I want to find the biaxial strain in the (0001) plane at which the in-plane stress of LiNbO3 (R-3) reaches 3.69 GPa, within 0.70 GPa, using PET-OMat-S calculations in UPET. Runs are possible at -2.4, -1.2, +1.2 and +2.4 % and at no other setting.

Starting at +2.4 %, I get 6.37 GPa.

So far the result is too high. I know that more stretching needs more tensile stress, so the next setting to try was +1.2 %. It gave 3.28 GPa. Close enough to 3.69 GPa. Search done.